Finding the share of O replaced by S at which Ag2O (Pn-3m) reaches a target lattice parameter a

Target: a lattice parameter a of 4.938 Å for Ag2O (Pn-3m), within 0.030 Å. Setting to vary: share of O replaced by S. Each value is calculated with SevenNet-l3i5+D3(BJ) in SevenNet. Only 0, 25, 50, 75 and 100 % can be used as settings.

We start at 0 %. The result is 4.787 Å. As the first run was made at an end of the range and fell short, there is just one direction left to explore. Trying 50 % gives 5.067 Å.

The linear estimate from the last two runs is about 27 %. We take 25 %, the closest available setting. The result is 4.957 Å. The result lies within the tolerance, so the search is over.